## Search over the strain along [001] under uniaxial stress for a target mean nearest-neighbour distance in Ti2SiGe (Pmmm)

For Ti2SiGe (Pmmm), the strain along [001] under uniaxial stress required for a mean nearest-neighbour distance of 2.6282 Å within 0.0010 Å is located by successive PBEsol runs in VASP. Calculations are available only at the following settings: -3, -2, -1 and 0 %.

The first run, at -3 %, gives 2.6374 Å.

With the first result, obtained at the end of the range, exceeding the target, the remaining candidates all lie on one side. -2 % follows and yields 2.6284 Å.

This lies within the tolerance, and the search ends.